This section determines the share of Ga replaced by Al at which the density of Ga3InAs3N (Pmm2) reaches 5.239 g/cm³, within 0.060 g/cm³, using PBE calculations in VASP. Runs can be carried out at 0, 16.7, 50, 83.3 and 100 %, and at no other setting.

The first run, at 0 %, gives 5.424 g/cm³. The value from the first run, made at the end of the available range, is too high. The search accordingly moves to the settings that remain on one side, beginning with 50 %, which gives 4.853 g/cm³. By a linear estimate through the last two points, the target lies at about 16 %. The next run therefore uses 16.7 % and gives 5.241 g/cm³. With the result inside the tolerance, the search is complete after three runs.